Selecting among crystals that contain cadmium a crystal with a chosen effective electron mass

Here we search 14 crystals that contain cadmium for one with an effective electron mass of 0.20 mₑ, accepting a deviation of 0.01 mₑ. The calculations, made one candidate at a time, use r2SCAN in VASP 6.6.1. Earlier calculations have already given the band gap of every candidate. These values are collected in the following table.

| candidate | structure | band gap (eV) |
|---|---|---|
| LiCdSb | P6_3mc | 0.51 |
| ScCdPS | R3m | 2.29 |
| Mg2Cd3HgTe6 | C2 | 1.32 |
| MgCdSeS | Pmm2 | 2.16 |
| ZnCdHgTe3 | Cm | 0.68 |
| Cd4SiSnO8 | P2/m | 1.20 |
| MgCdGe2As4 | P222_1 | 0.63 |
| CdCO3 | Pnma | 3.39 |
| Mg3CdO4 | P-4m2 | 2.25 |
| Mg2Zn3Cd2HgTe8 | Cm | 1.37 |
| Mg2ZnCdHg2Te6 | Pmn2_1 | 1.05 |
| ZnCd4HgTe6 | Pm | 0.85 |
| MgZn2Cd2Te5 | R3m | 1.29 |
| MgCdO2 | Pm | 1.08 |

Within crystals that contain cadmium, earlier results show that the effective electron mass is mostly larger when the band gap is larger. This observation guides the choice that follows.

For the first run we choose LiCdSb, and obtain 0.05 mₑ. Because this is too low, the next run is for Mg2Cd3HgTe6, a crystal with a larger band gap (1.32 eV). It yields 0.12 mₑ. A straight line through the last two results places the target at a band gap of about 2.25 eV. Of the remaining candidates, Mg3CdO4 comes nearest, with 2.25 eV, and it gives 0.36 mₑ. Assuming a straight line through the two most recent points, the target should correspond to a band gap of about 1.63 eV. We therefore calculate Mg2Zn3Cd2HgTe8, whose band gap of 1.37 eV is closest, and obtain 0.12 mₑ. The result lies below the target. We therefore turn to MgCdSeS, which has a larger band gap of 2.16 eV, and obtain 0.20 mₑ. This crystal therefore meets the target of 0.20 mₑ, and the search is complete. It took five runs.